# Finding the share of Se replaced by Te that gives GaIn3Se4 (single layer) a chosen formation energy

Task: find the share of Se replaced by Te at which GaIn3Se4 (single layer) has a formation energy of −0.42 eV/atom, give or take 0.01 eV/atom. Each run uses PBEsol in GPAW. Runs are only possible at 0, 25, 50, 75 and 100 %.

At 75 %, the starting point, the value is −0.30 eV/atom.

The result lies above the target, and one run gives no direction. So we also run at 100 %, which gives −0.27 eV/atom.

That step went the wrong way. We turn back and try 50 %, on the other side. It gives −0.36 eV/atom.

A linear estimate from the last two points puts the target near 17 %. We run at 25 %, the closest setting on offer, and get −0.42 eV/atom.

That lies within the tolerance. The search is complete after four runs.

The table below lists every run described above, in the order in which they were made.

```json
[
  {"share replaced (%)": 75, "formation energy (eV/atom)": -0.30},
  {"share replaced (%)": 100, "formation energy (eV/atom)": -0.27},
  {"share replaced (%)": 50, "formation energy (eV/atom)": -0.36},
  {"share replaced (%)": 25, "formation energy (eV/atom)": -0.42}
]
```